### A crystal with the wanted change in volume per atom among yttrium-doped crystals

Question: which of 12 yttrium-doped crystals reaches a change in volume per atom of -1.4 %, to within 0.2 %? Candidates are run one after another with r2SCAN in VASP.

Earlier calculations have already provided the distance to the site's neighbours for all candidates. They are:

| candidate | crystal structure | defect | mean distance to neighbours (Å) |
|---|---|---|---|
| LuScB2S6 | R-3 | Y-doped, cell of 40 atoms | 2.744 |
| CaLa2S4 | I-42d | Y-doped, cell of 28 atoms | 2.945 |
| LiZrAlPd | F-43m | Y-doped, cell of 32 atoms | 2.816 |
| Sc2Si2O7 | C2/m | Y-doped, cell of 33 atoms | 2.293 |
| TiN | rock salt | Y-doped, cell of 32 atoms | 2.246 |
| Cu2ZnSnS4 | I-42m | Y-doped, cell of 32 atoms | 2.579 |
| CaRuO3 | P6_322 | Y-doped, cell of 30 atoms | 2.295 |
| SrPd2As2 | I4/mmm | Y-doped, cell of 25 atoms | 3.315 |
| HfSiO4 | Cmmm | Y-doped, cell of 24 atoms | 2.185 |
| ZrZn2 | cubic Laves | Y-doped, cell of 24 atoms | 3.130 |
| ZrHfO4 | I4_1/a | Y-doped, cell of 24 atoms | 2.273 |
| BaH2 | Pnma | Y-doped, cell of 24 atoms | 2.357 |

Earlier results for yttrium-doped crystals show that those with a larger distance to the site's neighbours mostly have a smaller change in volume per atom. This helps decide which candidate to try next.

We start with Y-doped Cu2ZnSnS4, which gives 1.3 %.

That is too high, so next comes a crystal with a larger distance to the site's neighbours: Y-doped CaLa2S4, at 2.945 Å. It gives -0.9 %.

A straight line through the last two results puts the target at a distance to the site's neighbours of about 3.028 Å. Of the crystals left, Y-doped ZrZn2 comes nearest (3.130 Å) and gives 1.5 %.

With Y-doped ZrZn2, the result moved away from the target instead of toward it. The distance to the site's neighbours isn't all that counts, so we go on with the search. Since that is too high, we pick Y-doped SrPd2As2, whose distance to the site's neighbours is larger at 3.315 Å. Its result is -1.4 %.

That matches the target of -1.4 %, so the search ends here.